Using PBE in the unnamed code, we calculate the volume per atom of MgTe (wurtzite) at several values of the share of Mg replaced by Zn until it reaches 31.24 Å³, within 0.20 Å³. Calculations are available only at 0, 25, 62.5, 75 and 100 %, so the answer has to be chosen from among these settings.

A first calculation at 0 % yields 34.49 Å³. We started at one end of the available settings, and the value there is too high. Only the settings on the opposite side can help, so the next run uses 25 % and yields 33.24 Å³.

Drawing a straight line through the last two results, we expect the target near 65 %. We therefore run at 62.5 %, the closest available setting, and obtain 31.37 Å³. Since this lies within the tolerance of the target value, we stop here, having made three runs in total.